At which biaxial strain in the (110) plane does the band gap of InSb (zinc blende) come to 0.227 eV, within 0.020 eV? To answer this, HISS+SOC calculations are run in the unnamed code at several settings. No run can be made at settings other than -1, 0, +1 and +2 %.

The search starts at 0 %, where the result is 0.486 eV. This is above the target, and a single run does not show which way to move, so a second run is made at -1 %. It gives 0.540 eV.

That step was in the wrong direction, so the next run is placed on the opposite side, at +1 %. It gives 0.349 eV. A straight line through the last two runs reaches the target at about +2.3 %. The nearest available setting is +2 %, which gives 0.222 eV. This value matches 0.227 eV within the tolerance, which ends the search.